The volume per atom of TiW4 (C2/m) is to be brought to 16.19 Å³, within 0.01 Å³, by choosing the strain along [010] under uniaxial stress. The calculations use LAMMPS with EAM. Calculations can be done at -2.25, -1.5, -0.75 and 0 % and at no other setting.

Starting at 0 %, the result is 16.25 Å³.

It is known that stretching a crystal usually gives it more volume. With the current value too high, the search continues at −0.75 %, which yields 16.19 Å³. This is within the tolerance, and the search ends.